Our question is which of 13 crystals that contain tungsten has a Debye temperature equal to 410 K, within a tolerance of 10 K. We answer it by calculating one candidate at a time, with PET-OMat-S in UPET. For every candidate the mean atomic mass is already known, as listed in the following table.

| candidate | mean atomic mass (u) |
|---|---|
| TiRu2W (P4/mmm) | 108.5 |
| NbV2W (Heusler) | 94.7 |
| TaNbW2 (C2/m) | 160.4 |
| VWN2 (Pmma) | 65.7 |
| Hf3VWC5 (R3m) | 83.0 |
| TaW3Si7Ge (Cm) | 83.5 |
| Hf3W3Mo2N8 (Pm) | 86.9 |
| TiWN (Pmn2_1) | 81.9 |
| Ta5W3 (Cmm2) | 182.0 |
| ZrVWC2 (R3m) | 70.0 |
| TaNb2W3 (C2/m) | 153.0 |
| Zr3WO8 (P-4m2) | 48.8 |
| RuW (Pmma) | 142.5 |

To choose among the candidates, we can draw on earlier results for crystals that contain tungsten. In these, crystals with a higher mean atomic mass mostly have a lower Debye temperature.

A first calculation is made for Hf3VWC5. The result is 564 K. This is too high, so we next choose a crystal with a higher mean atomic mass: RuW, whose mean atomic mass is 142.5 u. It gives 301 K. Assuming a straight line through the two most recent points, the target should correspond to a mean atomic mass of about 117.8 u. We therefore calculate TiRu2W, whose mean atomic mass of 108.5 u is closest, and obtain 404 K. Its value matches the target of 410 K within the tolerance, so this crystal is the one we sought.